Y3Sc2InN6 (P3m1): adjusting biaxial strain in the (0001) plane to reach a given density

For Y3Sc2InN6 (P3m1) I look for the biaxial strain in the (0001) plane that brings the density to 5.92 g/cm³ within 0.01 g/cm³. The runs are PET-MAD-S 1.6 calculations done in UPET. Calculations can be done at -1, -0.5, 0, +0.5 and +1 % and at no other settings.

At 0 % the result is 5.83 g/cm³.

So far the result is too low. It is known that stretching a crystal usually lowers its density. This points me to −1 %, and that run gives 5.92 g/cm³. This result lies close enough to 5.92 g/cm³, and the search ends after two runs.